# Screening crystals of space group P-4m2 that contain chlorine for a target effective electron mass

The goal was to identify which of 8 crystals of space group P-4m2 that contain chlorine has an effective electron mass of 0.40 mₑ to within 0.01 mₑ. For this purpose, the effective electron mass was calculated with PBE in the unnamed plane-wave code, one candidate after another.

Values of the minimum direct gap for all candidates are available from earlier calculations and are listed below.

| candidate | minimum direct gap (eV) |
|---|---|
| Cs2Ge2I3Cl3 | 0.78 |
| Cs2Pb2I3Cl3 | 1.89 |
| Tl2Cd2I3Cl3 | 1.49 |
| Cs2Sn2I3Cl3 | 0.77 |
| Rb2Cd2I3Cl3 | 0.89 |
| Cs2Cd2I3Cl3 | 0.76 |
| K2Cd2I3Cl3 | 1.15 |
| Cs2Sr2I3Cl3 | 4.03 |

The choice of candidates was guided by earlier results for crystals of space group P-4m2 that contain chlorine, in which a larger minimum direct gap mostly goes together with a larger effective electron mass. We began with Rb2Cd2I3Cl3, for which the calculation yields 0.17 mₑ. As the value lies below the target, the search continued with Cs2Pb2I3Cl3, which has a larger minimum direct gap of 1.89 eV and gives 0.51 mₑ. A straight line through the last two results puts the target at a minimum direct gap of about 1.57 eV. Of those left, Tl2Cd2I3Cl3 comes nearest (1.49 eV), and it gives 0.40 mₑ. This candidate is accordingly the crystal in question, which brought the search to an end.